## Which biaxial strain in the (0001) plane gives GaIn5Te2Se4 (P3m1) the wanted density

The question is at which biaxial strain in the (0001) plane the density of GaIn5Te2Se4 (P3m1) reaches 5.34 g/cm³, within 0.01 g/cm³. I answered it with PBE+D3(BJ) calculations in VASP. The available settings for runs are 0, +1.2, +2.4 and +3.6 %, and no others.

Run one, at 0 %: 5.56 g/cm³. The value so far is too high. Since stretching a crystal usually lowers its density, the next run was +2.4 %, which gave 5.40 g/cm³. From a straight line through the last two points, the target falls at about +3.3 %. At +3.6 %, the nearest setting, the result is 5.34 g/cm³. The result is within the tolerance. The search is finished after three runs.